Screening of crystals that contain lead for a target volume per atom

Question: which of 13 crystals that contain lead has a volume per atom of 11.656 Å³, within 1.000 Å³? The volume per atom is calculated with PBE in VASP, one candidate at a time. The mean atomic mass of each candidate is already known:

\begin{tabular}{lrr}
\hline
candidate & structure & mean atomic mass (u) \\
\hline
GePb3C2 & C222\_1 & 119.7 \\
TiCrPb2O6 & P4/mmm & 61.0 \\
SnPb & zinc blende & 163.0 \\
Sc2SnPbO6 & R-3 & 51.2 \\
Zn3Sn2PbAs5P & I2\_12\_12\_1 & 87.2 \\
GdZnPb & P6\_3/mmc & 143.3 \\
Cs2SnPbI3Cl3 & Pmmm & 107.9 \\
HoFe8Pb3 & C2/c & 102.8 \\
MgPb2F6 & P-3m1 & 61.4 \\
Pb5Te4Se & C2/m & 162.5 \\
GePbB12 & P4/mmm & 29.3 \\
MnPbO2 & R-3m & 73.5 \\
HfFe2PbO6 & R3 & 59.3 \\
\hline
\end{tabular}

Earlier results for crystals that contain lead show that those with a higher mean atomic mass mostly have a larger volume per atom. This guides the choice of candidates.

The first candidate is Cs2SnPbI3Cl3. Its volume per atom comes out as 44.421 Å³.

The result is too high. GePbB12, with a lower mean atomic mass of 29.3 u, follows and gives 10.470 Å³.

The value is below the target. The next candidate, HfFe2PbO6, has a higher mean atomic mass (59.3 u) and gives 12.268 Å³.

This is within the tolerance of the target, so this crystal is the one sought.